A crystal among crystals that contain magnesium with the target band gap

Here is how I searched 10 crystals that contain magnesium for a band gap of 4.1 eV, to within 0.1 eV. Each candidate was calculated separately with PBE0 in Quantum ESPRESSO. All structures had been relaxed with PBEsol first, and I used them as they were. The table below gives the mean atomic mass of each candidate, known before the search.

```
candidate          mean atomic mass (u)
MgZnHgS3 (P3m1)                   64.41
MgS (rock salt)                   28.18
MgS (zinc blende)                 28.18
MgCO3 (R-3c)                      16.86
Mg3PCl3 (Pm-3m)                   30.03
MgBeHgS3 (P3m1)                   55.01
MgO (zinc blende)                 20.15
MgCdHgS3 (P3m1)                   72.25
MgZn2CdO4 (Amm2)                  41.43
Mg3CdO4 (Amm2)                    31.17
```

From what we already know about crystals that contain magnesium, a smaller band gap usually comes with a higher mean atomic mass. That guided the next pick.

First up was MgCdHgS3, at 2.3 eV. That was too low. I tried MgZn2CdO4 next, with a mean atomic mass of 41.43 u, which is lower, and found 2.9 eV. As the last result was too low, the search moved to a lower mean atomic mass and took MgS (zinc blende) (28.18 u), giving 5.2 eV. Following a straight line through the last two results, the target lies at a mean atomic mass of about 34.52 u. The nearest crystal left is Mg3CdO4 (31.17 u), and its result was 3.9 eV. Too low. Next I took Mg3PCl3, whose mean atomic mass is lower (30.03 u), and got 4.0 eV. That makes this the crystal I was after, matching 4.1 eV closely enough.